## Shear strain between [001] and [110] needed to reach a target minimum direct gap in MgTe (zinc blende)

The task is to find the shear strain between [001] and [110] at which MgTe (zinc blende) has a minimum direct gap of 4.983 eV, to within 0.020 eV. The calculations use mTASK in VASP 6.6.1. The crystal structures were relaxed beforehand with r2SCAN, a different method from the one used for the values here. Calculations are available only at the following settings: 0, +2.25, +4.5 and +6.75 %.

A first calculation at 0 % yields 5.314 eV.

The search began at one boundary of the settings, where the value proved too high. Moving to the only side left, it tries +2.25 % and finds 5.226 eV.

Drawing a straight line through the last two points gives about +8.5 % for the target. The nearest setting we can use is +6.75 %. It gives 4.996 eV.

That result is close enough to the target of 4.983 eV, and no further runs are needed.